Worked exercise: from a list of 9 crystals of space group R3c, identify one with a band gap of 4.5 eV, give or take 0.1 eV. The calculations use rSCAN in GPAW and are done one by one. Before these calculations were made, each structure was relaxed using r2SCAN. For every candidate the mean atomic mass is known beforehand, as listed here.

```
candidate  mean atomic mass (u)
Ag3AsS3                    70.7
Ag3AsO3                    63.8
AlBiO3                     56.8
Ag3PS3                     64.4
ScAlO3                     24.0
AlInO3                     38.0
AlGaO3                     28.9
Ag3AsSe3                   90.8
ScGaO3                     32.5
```

In earlier results for crystals of space group R3c, those with a higher mean atomic mass have mostly had a smaller band gap, so we choose candidates with this in mind. We begin with AlGaO3, and its band gap is found to be 4.7 eV. The result is above the target. The next candidate should have a higher mean atomic mass, and ScGaO3, at 32.5 u, gives 4.5 eV. This is the crystal that meets the target of 4.5 eV, and we stop after two runs.